## A scan over the biaxial strain in the (0001) plane to reach a wanted volume per atom for PtSnSe4 (P-3m1)

Using the unnamed code with rVV10, we search for the biaxial strain in the (0001) plane at which PtSnSe4 (P-3m1) has a volume per atom of 24.137 Å³, to within 0.007 Å³. Runs can be done at -1.5, -1, -0.5 and 0 %, but not at any setting in between or beyond.

Our starting point is 0 %, which gives 24.220 Å³. The current result is too high. Given that stretching a crystal usually gives it more volume, the setting −1 % is the sensible next step, and it yields 24.132 Å³. That falls close enough to 24.137 Å³, and the search is done.